### Finding a target mean nearest-neighbour distance within crystals of three elements

Which of 11 crystals of three elements has a mean nearest-neighbour distance of 2.6488 Å, within 0.0300 Å? Candidates are calculated one by one with PBEsol in VASP.

The mean atomic mass is already known for every candidate:

| candidate | structure | mean atomic mass (u) |
|---|---|---|
| VWN2 | C2/c | 65.70 |
| InCoSn2 | P-6m2 | 102.79 |
| Cs3NbO8 | I-42m | 51.64 |
| WBC | P-6m2 | 68.89 |
| Sn4SeS3 | Cmmm | 81.25 |
| Pt6Si2Pb | P-62m | 159.32 |
| LaInO3 | Imma | 60.35 |
| TiSn3O6 | P4/mmm | 50.00 |
| MgSnO2 | R3m | 43.75 |
| TmCo3Ag2 | P6/mmm | 93.58 |
| AlInSe3 | R3c | 75.74 |

The choice rests on earlier results for crystals of three elements. There, the mean nearest-neighbour distance is mostly larger where the mean atomic mass is higher.

To begin, TmCo3Ag2 was calculated. It gives 2.5934 Å.

The last result is below the target, so the search moves to a higher mean atomic mass. InCoSn2, with 102.79 u, gives 2.6397 Å.

That matches 2.6488 Å within the tolerance, so this is the crystal.